**Selecting a crystal from the crystals of space group Pm by its transverse speed of sound**

The aim was to identify, among 11 crystals of space group Pm, a crystal whose transverse speed of sound is 1.789 km/s to within 0.030 km/s, with each candidate calculated in turn by SevenNet-0 in SevenNet.

Each candidate's mean atomic mass, known in advance, is listed below.

| candidate | mean atomic mass (u) |
|---|---|
| HfCo2PtSi4 | 75.47 |
| Ga3In3SbAs5 | 87.50 |
| Hf2GeN4 | 69.38 |
| La2LuYO6 | 63.77 |
| TiPtSiGe | 85.92 |
| HfSi5N8 | 30.78 |
| HfCo2PdSi4 | 64.39 |
| PtPb3Te2Se2 | 153.73 |
| NiPtSiGe | 88.62 |
| HfCo2NiSi4 | 58.42 |
| Mg3Zn2CdTe6 | 90.14 |

In earlier results for crystals of space group Pm, crystals with a higher mean atomic mass mostly had a lower transverse speed of sound, which guides the selection here.

1. For the first candidate, HfCo2PtSi4, the calculation gives 2.186 km/s.
2. As the result is too high, Mg3Zn2CdTe6 was taken next because of its higher mean atomic mass, 90.14 u, and it gives 1.605 km/s.
3. A linear estimate from the last two results places the target near a mean atomic mass of 85.49 u. The closest remaining candidate is TiPtSiGe, with 85.92 u. It gives 1.911 km/s.
4. With the result above the target, we turned to NiPtSiGe, whose mean atomic mass of 88.62 u is higher, and found 1.807 km/s.

This matches the target of 1.789 km/s within the tolerance, so this crystal is the one in question.